For 12 crystals that contain germanium, the effective electron mass is not yet known. The crystal that reaches 0.210 mₑ, within 0.020 mₑ, is located by calculating the candidates successively with r2SCAN in the unnamed code.

Listed below is the band gap of each candidate, as found in earlier calculations.

```json
[
  {"candidate": "Ge5SnN8", "structure": "Pm", "band gap (eV)": 2.06},
  {"candidate": "Si14Ge4SnC", "structure": "P1", "band gap (eV)": 0.53},
  {"candidate": "Zn4SiGe3O12", "structure": "R3", "band gap (eV)": 2.87},
  {"candidate": "TiSi4GeN8", "structure": "Pm", "band gap (eV)": 2.40},
  {"candidate": "GeSn3O8", "structure": "P312", "band gap (eV)": 2.85},
  {"candidate": "Ge2SiN4", "structure": "Cc", "band gap (eV)": 3.17},
  {"candidate": "ZnGeAs2", "structure": "I-42d", "band gap (eV)": 0.60},
  {"candidate": "Hf2SiGeO8", "structure": "I-4m2", "band gap (eV)": 5.69},
  {"candidate": "MgZnGe2O6", "structure": "R3", "band gap (eV)": 3.81},
  {"candidate": "Si5GeSn2", "structure": "Cmm2", "band gap (eV)": 0.40},
  {"candidate": "Ge2SiN4", "structure": "Pm", "band gap (eV)": 3.44},
  {"candidate": "SrAl3Ge3Pb2H3", "structure": "R3", "band gap (eV)": 0.37}
]
```

For crystals that contain germanium, previous results indicate that the effective electron mass is mostly larger where the band gap is larger. The choice of the next candidate is based on this trend.

The search begins with GeSn3O8. Its effective electron mass is calculated to be 0.470 mₑ. As the result exceeds the target, the next candidate should have a smaller band gap. Ge5SnN8, with 2.06 eV, gives 0.228 mₑ. Since this result is within the tolerance, the crystal in question is the one looked for.